**Adjusting share of Ta replaced by W to set the volume per atom of Ta3NbC3 (R3m)**

Calculations with PBEsol in VASP were used to find the share of Ta replaced by W that brings the volume per atom of Ta3NbC3 (R3m) to 12.01 Å³ within 0.04 Å³. Calculations are available only at 0, 16.7, 66.7, 83.3 and 100 %.

A first run was made at 83.3 %. It gives 11.44 Å³. As the value is below the target and its dependence on the setting is not yet known, a further run was made at 100 %, yielding 11.30 Å³. Drawing a straight line through the last two points places the target at about 15 %. The run at 16.7 %, the nearest available setting, gives 12.02 Å³. The deviation from the target of 12.01 Å³ is within the tolerance, and the search ends after three runs.